Among 11 crystals that contain iron, the search looks for a net spin moment per atom of 1.99 μB, within 0.06 μB. Each candidate receives its own calculation with WC in SIESTA 5.4.2. Before these calculations, a relaxation with PBEsol fixed the crystal structures. For each candidate, the density of states near the Fermi level is already known from earlier calculations:

```
candidate   structure  DOS within 0.2 eV of the Fermi level (states/eV per atom)
BaFeO3       P6_3/mmc                                                       0.30
Fe3Si           Pm-3n                                                       0.75
BaLaFe2O6       Fm-3m                                                       0.31
Fe2CoPt2         I4mm                                                       0.74
Fe2Ni5Pt         Cmmm                                                       0.73
FeHO2            Cmcm                                                       0.53
MnFe7            Cmmm                                                       0.96
Fe3Co2Ni       P4/mmm                                                       1.00
Fe3Pt      Cu3Au type                                                       1.07
FeCoNi           I4mm                                                       1.08
MnFe3Co2       P4/mmm                                                       0.84
```

In earlier results for crystals that contain iron, the net spin moment per atom is mostly larger when the density of states near the Fermi level is higher. The candidates are chosen with this in mind.

A calculation for FeHO2, the first candidate, gives a net spin moment per atom of 0.99 μB.

Too low. A candidate with a higher density of states near the Fermi level follows, namely Fe3Co2Ni at 1.00 states/eV per atom, and yields 2.07 μB.

By a linear estimate, the target corresponds to a density of states near the Fermi level of about 0.97 states/eV per atom. Of the candidates left, MnFe7 with 0.96 states/eV per atom comes closest and returns 1.98 μB.

This crystal meets the target of 1.99 μB, so no further candidate follows.